The share of Si replaced by Ga at which the lattice parameter c of LaRu3Si2 (P6/mmm) reaches 3.5220 Å, within 0.0060 Å, was determined by calculations with MACE-MPA-0 in MACE. The settings at which runs are possible are limited to 0, 8.33, 16.67 and 25 %.

At 8.33 %, the first run gave 3.5104 Å. Too low a value was obtained, and one run does not show which way to go. A second run at 25 % gave 3.6079 Å.

The results at 8.33 % and 25 % lie on either side of the target. A run at 16.67 %, in between, gave 3.5406 Å. The search ended without a suitable setting. The results for 8.33 % and 16.67 %, which are neighbours among the available settings, enclose the target of 3.5220 Å, yet both lie outside the tolerance. 8.33 % comes closest, at 3.5104 Å, and linear interpolation between the two gives about 11.5 % for the target.